Which pressure gives TiTaNb2N4 (P4/mmm) a mean nearest-neighbour distance of 2.1600 Å, within 0.0007 Å? We find out by calculation with PET-OMat-S in UPET. Runs are available only at 0, 1.5, 3, 4.5 and 6 GPa.

The starting point is 4.5 GPa. There the value is 2.1587 Å.

So far the value is too low. We know that pressure usually brings the atoms closer together. The search therefore moves to 3 GPa. The result is 2.1620 Å. No available setting meets the target of 2.1600 Å. The neighbours 3 GPa and 4.5 GPa bracket it. Both results miss by more than the tolerance. The nearer one is 4.5 GPa, at 2.1587 Å. Between the two, a straight line crosses the target near 3.9 GPa.